Volume per atom of TaNbAsP (Imm2) and the biaxial strain in the (001) plane required for a given value

Which biaxial strain in the (001) plane gives TaNbAsP (Imm2) a volume per atom of 16.94 Å³, to a tolerance of 0.03 Å³? Runs with PBE in GPAW 26.7.0 settle the question. The settings open to calculation are restricted to -1.5, -0.75, 0, +0.75 and +1.5 %.

A first run at +1.5 % gives 17.08 Å³.

Given that stretching a crystal usually gives it more volume, a value that is too high points towards +0.75 %. The run at that setting gives 16.94 Å³. This falls within the tolerance of the target, so the search ends.